## The density of crystals of space group Cm that contain nitrogen and the search for a given value

Among 14 crystals of space group Cm that contain nitrogen, I looked for one with a density of 6.153 g/cm³, within 0.200 g/cm³, calculating the density with PBEsol in Quantum ESPRESSO for one candidate at a time. The table below lists the mean atomic mass of each candidate, which was known beforehand:

\begin{tabular}{lr}
\hline
candidate & mean atomic mass (u) \\
\hline
GaAlN2 & 31.18 \\
Al3Ga3SbN5 & 40.16 \\
ScInN2 & 46.95 \\
Nb2VN3 & 46.46 \\
Al2In3BN6 & 41.11 \\
YGaIn4N6 & 58.50 \\
Y2Sc3AlN6 & 35.31 \\
AlGa2InP3N & 48.52 \\
AlB3AsN3 & 22.04 \\
Sc2GaInN4 & 41.31 \\
TaNb5N10 & 49.10 \\
WMoP3N & 64.45 \\
CrFeCo2N4 & 35.22 \\
Al2B2PN3 & 18.57 \\
\hline
\end{tabular}

The search was guided by a trend seen in earlier results for crystals of space group Cm that contain nitrogen, namely that a higher mean atomic mass mostly comes with a higher density.

I began with Al2In3BN6, whose density came out as 5.703 g/cm³. This value is too low. A higher mean atomic mass was called for, so I chose Nb2VN3, at 46.46 u, which gave 7.895 g/cm³. A straight line through the last two results puts the target at a mean atomic mass of about 42.21 u. Of the candidates left, Sc2GaInN4 comes nearest, at 41.31 u, and it gave 6.180 g/cm³. That result identifies the crystal I was looking for, and no further candidates were examined.